## Strain along [100] under uniaxial stress needed for a given band gap in Na4SeSO8 (F222)

The aim is to find the strain along [100] under uniaxial stress at which Na4SeSO8 (F222) has a band gap of 4.77 eV, within 0.01 eV. Method: r2SCAN+D3(BJ) in the unnamed plane-wave code. The available settings are -3.6, -2.4, -1.2 and 0 %, and no others can be run.

A run at 0 % yields 4.70 eV. Starting at the extreme setting left a value that is too low. Every remaining setting lies on one side. The next run uses -2.4 % and gives 4.77 eV. The result lies within the tolerance, so no further run is needed.